We want to find the biaxial strain in the (001) plane at which the density of KLaRu2O6 (Amm2) reaches 6.399 g/cm³, within 0.010 g/cm³. We answer this with calculations using PBEsol in the unnamed code. The runs are limited to 0, +1.5, +3 and +4.5 %.

The first result, at 0 %, is 6.589 g/cm³.
The value so far is too high. We know that stretching a crystal usually lowers its density. So the next run used +3 %. It gave 6.402 g/cm³.
This is within the tolerance, and the search is finished.